**Pressure as a means of setting the band gap of CaO (rock salt)**

The aim is to find the pressure at which CaO (rock salt) has a band gap of 3.61 eV, to within 0.01 eV. Calculations were carried out with PBE+D3(BJ) in VASP. The setting may take the values 0, 5, 10, 15 and 20 GPa and no others.

The search begins at 0 GPa, where the result is 3.63 eV.

With the first run at the outermost setting and its value too high, only settings on the opposite side are left to consider. The next run, at 5 GPa, gives 3.61 eV. With 3.61 eV at 5 GPa, the target of 3.61 eV is met after two runs.